To see where the lattice parameter a of SiS2 (I-42d) comes to 5.32 Å within 0.02 Å, I varied the pressure and calculated each case with HSE06 in the unnamed plane-wave code. Any run I do has to be at one of 0, 1.5, 3 and 6 GPa, as no other settings are possible.

At 0 GPa, the first result was 5.59 Å. The last result was too high, and since pressure usually shortens the lattice parameters, 1.5 GPa was the sensible next setting. That run gave 5.45 Å. A straight line through the last two runs reaches the target at about 2.9 GPa. The nearest setting I could use was 3 GPa, and it gave 5.33 Å. This meets the target of 5.32 Å within the tolerance, and I ended the search after three runs.